At which strain along [010] under uniaxial stress does the density of Zr3HfN4 (C2/m) come to 8.979 g/cm³, within 0.006 g/cm³? We find out with PBEsol in VASP. We restrict the search to the settings we can compute, which are 0, +0.8, +1.6 and +2.4 %.

We begin with 0 %. This gives 9.024 g/cm³.

Physics points the way here: stretching a crystal usually lowers its density. With the value too high, we pick +0.8 %. The result is 8.992 g/cm³.

The value moves toward the target but stops short. We push on to +1.6 %. This gives 8.960 g/cm³.

We find no suitable setting. The target of 8.979 g/cm³ falls between the results for the neighbouring settings +0.8 % and +1.6 %. Both lie outside the tolerance. Of the two, +0.8 % comes closest with 8.992 g/cm³. Interpolating in a straight line, we estimate the target at about +1.13 %.

The table lists every run above in the order it was made.

| strain (%) | density (g/cm³) |
|---|---|
| 0 | 9.024 |
| 0.8 | 8.992 |
| 1.6 | 8.960 |